## Cd2SeS (R-3m): finding the biaxial strain in the (0001) plane that gives the wanted volume per atom

We want the volume per atom of Cd2SeS (R-3m) to be 21.386 Å³, give or take 0.040 Å³. The setting we change is the biaxial strain in the (0001) plane. Each run is a PBE+D3 calculation in CP2K. Pick from -1.6, -0.8, 0, +0.8 and +1.6 %. Those are the only settings we can run.

The first run, at 0 %, gives 21.679 Å³.

The last value was too high. Since stretching a crystal usually gives it more volume, the right move is toward −1.6 %. The result there is 21.286 Å³.

Now we know the target lies between −1.6 % and 0 %. The next run is at −0.8 %. It gives 21.477 Å³.

So no setting hits the target. The target, 21.386 Å³, falls between the results for −1.6 % and −0.8 %, two neighbouring settings, but both miss by more than the tolerance. The best we have is −0.8 %, which gives 21.477 Å³. A straight line between the two results would reach the target near −1.18 %.